Among 15 crystals that contain hafnium, we looked for a formation energy of −0.6809 eV/atom, within 0.1000 eV/atom. The formation energy was computed with WC in GPAW 26.7.0 for one candidate at a time. The candidates and their mean nearest-neighbour distance, taken from earlier calculations, are given below.

| candidate | structure | mean nearest-neighbour distance (Å) |
|---|---|---|
| HfCu | CsCl type | 2.775 |
| Zr2HfTiN2 | Amm2 | 2.167 |
| HfGeO3 | cubic perovskite | 2.205 |
| BaSrHf2O6 | Fm-3m | 2.243 |
| ZrHfN2 | P4/mmm | 2.264 |
| HfTa4NbC6 | P3m1 | 2.230 |
| HfTaC | P3m1 | 2.215 |
| HfTlIrRu | F-43m | 2.798 |
| HfSnO4 | P-4m2 | 2.042 |
| HfS2 | Fd-3m | 2.536 |
| HfW3C2 | P6_3/mmc | 2.276 |
| HfTiNb2Ge8 | C222 | 2.639 |
| HfInAu | half-Heusler | 2.770 |
| HfZnO3 | R-3 | 2.037 |
| HfO2 | I4_1/amd | 2.061 |

Among crystals that contain hafnium, a larger mean nearest-neighbour distance mostly goes with a higher formation energy, according to earlier results. This trend guided the search.

We began with HfW3C2, which gives 0.0949 eV/atom.

The result exceeds the target. HfO2, with its smaller mean nearest-neighbour distance of 2.061 Å, gives −3.5229 eV/atom.

A linear estimate places the target near a mean nearest-neighbour distance of 2.230 Å. The closest remaining candidate is HfTa4NbC6, with 2.230 Å, which gives −0.7354 eV/atom.

Its value matches −0.6809 eV/atom within the tolerance, so this crystal is the one we looked for.